Matching a target band gap within crystals that contain mercury

Question: which of 10 crystals that contain mercury reaches a band gap of 1.8 eV, within 0.1 eV? I compute candidates one by one using GLLB-SC in GPAW 26.7.0. The geometries come from an earlier relaxation with r2SCAN. For guidance, here is the mean atomic mass of each candidate, known beforehand.

| candidate | mean atomic mass (u) |
|---|---|
| Cd4HgSe5 (P6_3mc) | 104.51 |
| ZnCd2HgSe4 (Pm) | 100.83 |
| HgTe (P3_121) | 164.09 |
| MgZn2HgS4 (Pm) | 60.49 |
| MgCd3HgSe5 (Cm) | 95.70 |
| Zn7HgTe8 (Pm) | 104.94 |
| ZnCd2HgTe4 (Pm) | 125.15 |
| Mg5HgS6 (P3m1) | 42.87 |
| ZnCdHgTe3 (Cm) | 126.86 |
| Cd2HgSeS2 (Imm2) | 94.75 |

Earlier results for crystals that contain mercury show that those with a higher mean atomic mass mostly have a smaller band gap. I use this to guide the choice.

Starting with ZnCd2HgSe4, I obtain 0.8 eV. Below the target, so the next candidate should have a lower mean atomic mass. MgZn2HgS4, at 60.49 u, gives 2.4 eV. Above the target, so the next candidate should have a higher mean atomic mass. Cd2HgSeS2, at 94.75 u, gives 1.0 eV. Search ended without a match. The results and the guiding rule point to a mean atomic mass between 60.49 u and 94.75 u, but none of the remaining candidates falls in that interval. Closest result: MgZn2HgS4, with 2.4 eV.